At which strain along [100] under uniaxial stress does Ti4Si3Ge (P2/m) have a density of 4.749 g/cm³, within 0.006 g/cm³? This is determined with r2SCAN calculations in VASP. Permitted settings for the runs are 0, +1.5, +3 and +4.5 %. Intermediate values are not available.

The search begins at +3 %, with a result of 4.788 g/cm³. Stretching a crystal usually lowers its density. As the value is too high, +4.5 % is the next setting to try. It gives 4.752 g/cm³. That meets the target within the tolerance. The search stops here after two runs.